Among 14 films that contain sodium, one with an ionisation energy of 7.91 eV to within 0.10 eV was sought. Candidates were calculated one at a time with LDA in CP2K 2026.2. All crystal structures were relaxed beforehand with PBEsol. For reference, the table below lists the band gap of all candidates, taken from earlier calculations.

| candidate | crystal structure | film | band gap (eV) |
|---|---|---|---|
| NaSnN(11-20) | P6_3mc | 10.0 Å | 0.714 |
| NaScSi2O6(001) | C2/c | 7.7 Å | 1.661 |
| NaBiTe2(11-20) | R3m | 7.9 Å | 0.836 |
| K3Na2Cl5(010) | Immm | 6.1 Å | 4.824 |
| NaC(110) | I4_1/acd | 11.9 Å | 3.182 |
| Na3PS4(001) | I-43m | 17.3 Å | 2.129 |
| Na3VO4(100) | I-42m | 12.5 Å | 2.200 |
| Na6BiSb(11-20) | P-6m2 | 10.7 Å | 0.286 |
| NaTlGeF6(110) | F-43m | 8.8 Å | 5.106 |
| NaSc2AgO4(010) | C2/m | 8.0 Å | 2.590 |
| NaAgCl2(110) | P4/mmm | 11.0 Å | 1.130 |
| NaBS2(010) | P2_1/c | 8.2 Å | 2.038 |
| Na3AsS4(001) | I-43m | 7.0 Å | 2.005 |
| NaLaCd4P4(100) | P2/m | 14.0 Å | 0.797 |

Earlier results for films that contain sodium show that those with a larger band gap mostly have a higher ionisation energy. This trend guided the choice of candidates.

1. To begin, NaSc2AgO4(010) is taken, giving an ionisation energy of 5.15 eV.
2. Since the value is below the target, the next choice is NaTlGeF6(110), whose band gap is larger at 5.106 eV. The result is 7.93 eV.

The search thus ends with this crystal, which meets the target within the tolerance.